The strain normal to the plane of YNiBi (half-Heusler) as a function of biaxial strain in the (001) plane

Target: a strain normal to the plane of 0.786 % for YNiBi (half-Heusler), within 0.100 %. Setting: biaxial strain in the (001) plane. Method: PET-OMAD-S in UPET. Calculations are available only at -3, -1.5, +1.5 and +3 %.

We start at +3 %. This gives −1.258 %. Because a crystal that is stretched in a plane usually gets thinner across it, a result that is too low points to −1.5 %. That setting gives 0.719 %. This is within the tolerance of the target, so the search stops.